**Selecting the pressure for a given lattice parameter a in Ba2TiSnO6 (P4/mmm)**

The aim is to determine the pressure at which the lattice parameter a of Ba2TiSnO6 (P4/mmm) reaches 3.96 Å to within 0.01 Å. The question is addressed through calculations with rigid-ion Morse in LAMMPS. Runs were possible at 0, 4, 8 and 16 GPa only, and the discussion below is confined to these settings.

At 0 GPa, the initial calculation yields a value of 4.08 Å. At 8 GPa, the calculation gives 4.02 Å. This setting was selected because the preceding value was too high and because pressure usually shortens the lattice parameters. Drawing a straight line through the two most recent results, the target would be met at approximately 16.0 GPa. The calculation is therefore made at 16 GPa, the nearest available setting, and gives 3.97 Å. This is sufficiently close to the target value of 3.96 Å, and the search ends here.

The runs described above are collected in the table below, in the order in which they were carried out.

| pressure (GPa) | a (Å) |
|---|---|
| 0 | 4.08 |
| 8 | 4.02 |
| 16 | 3.97 |